**Searching crystals of space group P6_3/mmc for a target volume per atom**

The search covers 12 crystals of space group P6_3/mmc and seeks a volume per atom of 22.297 Å³, within 0.400 Å³, using PBE+D3(BJ) in GPAW 26.7.0 for one candidate after another. Each candidate comes with a known mean atomic mass, given below.

```
candidate  mean atomic mass (u)
CuBr                      71.72
HfS2                      80.87
LiAgGe                    62.48
TaTe2                    145.38
NaS                       27.52
NiTe2                    104.63
NbO2                      41.63
ZrTe2                    115.47
CuS2                      42.56
ZrSe2                     83.06
ZrS2                      51.78
Al                        26.98
```

In earlier results for crystals of space group P6_3/mmc, the volume per atom is mostly larger when the mean atomic mass is higher. The candidates are chosen with this in mind.

The first candidate is NbO2. Its volume per atom is 12.244 Å³. The value is too low, so NiTe2, with a higher mean atomic mass of 104.63 u, comes next and gives 22.343 Å³. The search ends here, after two runs, with this crystal as the answer.